## Finding the biaxial strain in the (001) plane that gives TiWO4 (Cmmm) a target density

Calculations with PBE in VASP are used to find out at which biaxial strain in the (001) plane the density of TiWO4 (Cmmm) equals 7.26 g/cm³, to within 0.01 g/cm³. No run can be made at settings other than -1.5, -0.75, 0, +0.75 and +1.5 %.

The starting point is +0.75 %, and the result there is 7.32 g/cm³. The next setting follows from the fact that stretching a crystal usually lowers its density. Since the value so far is too high, the run is made at +1.5 %, and the result is 7.26 g/cm³. This result is within the tolerance, so the search ends here.